**Searching crystals of space group P-3m1 for a given maximum zone-centre phonon frequency without LO shift**

Which of 10 crystals of space group P-3m1 has a maximum zone-centre phonon frequency without LO shift of 216 cm⁻¹? A deviation of up to 20 cm⁻¹ is accepted. The maximum zone-centre phonon frequency without LO shift is computed with PET-OMat-S+D3(BJ) in UPET 0.3.1, for one crystal after another.

The mean atomic mass of every candidate is already known and is listed below.

```
candidate    mean atomic mass (u)
AlIn2N3                     49.77
MgB2I8                      96.47
MgB2Br8                     62.29
GaInSe2                     85.62
Sc2SeS2                     46.60
ZrSn4S10                    59.11
Bi2SeS2                    112.21
SnBi2Sb2Te7                139.45
MgB2Cl8                     29.96
AlGa2N3                     34.74
```

Among crystals of space group P-3m1, a higher mean atomic mass mostly goes with a lower maximum zone-centre phonon frequency without LO shift. The search uses this to choose the next candidate.

1. The search begins with AlGa2N3, which gives a maximum zone-centre phonon frequency without LO shift of 698 cm⁻¹.
2. The target is lower than this result. The next choice is Bi2SeS2, whose mean atomic mass is higher, at 112.21 u. It gives 221 cm⁻¹.

This crystal is the one that was looked for. The search ends here.